This search looks for the pressure that brings the density of MoSi2 (I4/mmm) to 6.206 g/cm³ within 0.010 g/cm³. All runs use MACE-MPA-0 in MACE. The available settings were limited to 0, 4, 8 and 12 GPa.

The search begins at 12 GPa, with a result of 6.479 g/cm³. The value so far is too high. Since pressure raises the density, the next setting is 4 GPa, which gives 6.301 g/cm³. Linear estimation from the last two runs gives about -0.3 GPa. At 0 GPa, the closest setting available, the result is 6.205 g/cm³. That result lies close enough to 6.206 g/cm³, so no further run is needed.